### Band gap of ZrO2 (P4_2/nmc) as a function of strain along [001] under uniaxial stress

Below, the strain along [001] under uniaxial stress is varied for ZrO2 (P4_2/nmc) until its band gap lies within 0.005 eV of 4.092 eV. The calculations were done in FLEUR MaX-R8.1 with PBE. Keep in mind that runs exist for -0.5, 0, +0.5 and +1 % only.

At -0.5 %, the first run gives 4.013 eV. The first run was made at an extreme setting, and the result was below the target. Only one side of the range is left to try. With +0.5 % the value is 4.094 eV. Since this is within the tolerance, the search is complete.